Calculations with GFN1-xTB in tblite are used to find a biaxial strain in the (001) plane for AlGaInP3 (Imm2). At that setting, the in-plane stress should equal -2.122 GPa within 0.200 GPa. Calculations are available only at the following settings: -2, -1, +1 and +2 %.

The search starts at -1 %, which gives -0.973 GPa.

So far the result is too high. It is known that more stretching needs more tensile stress. The search therefore moves to -2 %. The value there is -2.006 GPa. This is within the tolerance. No further run is needed.